We want to find the strain along [0001] under uniaxial stress at which GaGe2SbTe5 (P3m1) has a volume per atom of 28.547 Å³, give or take 0.020 Å³. To find it, we run rev-vdW-DF2 calculations in VASP. The available settings are limited to -1.2, 0, +1.2 and +2.4 %.

The first calculation is done at 0 %. It comes out at 28.389 Å³. Our current value is too low, and stretching a crystal usually gives it more volume. The search therefore moves to +1.2 %, which gives 28.553 Å³.

The result falls within the tolerance, so the search is finished after two runs. Between the runs, the value would pass exactly 28.547 Å³ at about +1.16 %, judging by interpolation.